For KHf2BiO6 (Amm2), we look for the biaxial strain in the (100) plane that brings the volume per atom to 13.6 Å³, within 0.1 Å³. Each run uses PBEsol in VASP. Here the calculations cover -1.5, -0.75, 0, +0.75 and +1.5 % and no other settings.

The first run, at 0 %, gives 13.9 Å³.

Right now we are too high. Here the physics helps: stretching a crystal usually gives it more volume. That points us to -1.5 %, which gives 13.6 Å³.

This one lands close enough to 13.6 Å³, inside the tolerance, and the search ends.